We want the density of In4TeSeS2 (P3m1) at 4.7 g/cm³, within 0.1 g/cm³. Calculations with PBE+D3(BJ) in VASP 6.6.1 tell us which share of In replaced by Ga achieves this. We treat the settings as a discrete list: 0, 37.5, 62.5, 75 and 100 %. A run at any value outside this list is not possible.

We start with 62.5 % and obtain 5.0 g/cm³.

That is too high, and one run does not show which way to go, so we try 100 %. It gives 4.7 g/cm³. This is within the tolerance, so the search stops here.